### Finding the pressure that gives La2GeI2 (R-3m) a chosen mean nearest-neighbour distance

The aim is to find the pressure at which La2GeI2 (R-3m) has a mean nearest-neighbour distance of 3.15 Å, within 0.01 Å. The runs were made with PET-OMat-S+D3(BJ) in UPET. Calculations can be run only at the settings 0, 2, 4, 6 and 8 GPa, so the answer has to be taken from among these values.

The first run, at 8 GPa, gives 3.02 Å.
It is known that pressure usually brings the atoms closer together. As the value obtained so far is too low, the search moves to 6 GPa, and the result there is 3.05 Å.
Following a straight line through the last two runs, the target lies near −0.7 GPa. The next run uses 0 GPa, the nearest setting, and gives 3.15 Å.
This is close enough to the target to fall within the tolerance, and the search finishes with three runs.

The runs described so far are gathered below, listed in the order in which they were performed.

```
pressure (GPa),mean nearest-neighbour distance (Å)
8,3.02
6,3.05
0,3.15
```